This section follows a search through 12 point defects in crystals that contain arsenic for a change in volume per atom of 1.7 %, with a tolerance of 0.2 %, where each candidate was calculated in turn with PBE in VASP. Earlier calculations give the distance to the site's neighbours of every candidate, and these values are collected in the following table.

| candidate | crystal structure | defect | mean distance to neighbours (Å) |
|---|---|---|---|
| InAs | zinc blende | Te-doped, cell of 32 atoms | 2.938 |
| AlGaInAs3 | P3m1 | 25% Zn | 2.494 |
| GaIn2SbAs2 | P3m1 | Al-doped, cell of 24 atoms | 2.640 |
| Al2Ga3Sb3As2 | R3m | 11.1% Ge | 2.704 |
| Li3As | P6/mmm | Hg-doped, cell of 32 atoms | 2.731 |
| In3SbAs2 | Cm | 16.7% Cd | 2.725 |
| In4SbAsP2 | R3m | Mg-doped, cell of 32 atoms | 2.645 |
| Al7As3P4 | R3m | 25% Sn | 2.698 |
| Ga6Sb2As3P | Pmm2 | 16.7% Sn | 2.753 |
| AlInAsP | Pmm2 | 25% S, −1.5% biaxial strain in the (001) plane | 2.557 |
| Al4SbAs3 | R3m | C-doped, cell of 32 atoms | 2.053 |
| In2AsP | Cm | Pb-doped, cell of 24 atoms | 2.761 |

For point defects in crystals that contain arsenic, previous results indicate that the change in volume per atom is mostly larger when the distance to the site's neighbours is larger, and the search made use of this.

1. In3SbAs2 with 16.7% Cd is taken first, and its change in volume per atom comes to −0.9 %.
2. As the result falls short of the target, Pb-doped In2AsP, with a larger distance to the site's neighbours of 2.761 Å, is calculated next and gives 1.8 %.

This is the crystal that was sought, and the search ends here.